Using GFN1-xTB in tblite 0.8.0, we determine at which strain along the line at right angles to a shortest lattice vector under uniaxial stress the minimum direct gap of W2MoSe3S3 (single layer) comes to 1.79 eV, within 0.01 eV. The runs were limited to -1.2, 0, +1.2 and +2.4 %, and any answer has to be chosen from among these settings.

Run one is made at −1.2 %. It gives 1.93 eV.

The search began at one boundary of the settings, where the value proved too high. Moving to the only side left, it tries +1.2 % and finds 1.79 eV. This meets the target within the tolerance, and the search stops after two runs.